The question here is which of 12 crystals of three elements has a formation energy of -0.450 eV/atom, within 0.050 eV/atom. The formation energy is calculated one candidate at a time with PBEsol in VASP 6.6.1. The following table shows the mean nearest-neighbour distance of the candidates, which is known from earlier calculations.

| candidate | structure | mean nearest-neighbour distance (Å) |
|---|---|---|
| Ti2InN | P6_3/mmc | 2.30 |
| CuPdSn2 | P-3m1 | 2.66 |
| SnPb4Te5 | C2/m | 3.19 |
| TaAgW2 | Cmm2 | 2.72 |
| NaZn2Ge2 | I4/mmm | 2.64 |
| CoCu3Pt2 | P3m1 | 2.53 |
| LaAlSe3 | I-4m2 | 2.63 |
| FePdSi4 | R-3m | 2.31 |
| KLiSe2 | P6_3/mmc | 2.78 |
| Mg2GeO4 | I-42d | 1.82 |
| Al3PN2 | Imm2 | 1.97 |
| Mg3CdSe4 | Cm | 2.58 |

Earlier results for crystals of three elements show that those with a larger mean nearest-neighbour distance mostly also have a higher formation energy. This was used to guide the choice of candidates.

1. The search starts with TaAgW2, which gives 0.203 eV/atom.
2. This is too high, so the next candidate has a smaller mean nearest-neighbour distance: FePdSi4, with 2.31 Å. It gives -0.394 eV/atom.
3. A straight line through the two latest results points to a mean nearest-neighbour distance near 2.27 Å. The remaining candidate closest to this is Ti2InN (2.30 Å). The calculation yields -1.233 eV/atom.

Since no untried candidate has a mean nearest-neighbour distance between 2.30 Å and 2.31 Å, which is where the results and the search rule place the wanted crystal, the search ends without a result. FePdSi4 came closest, with -0.394 eV/atom.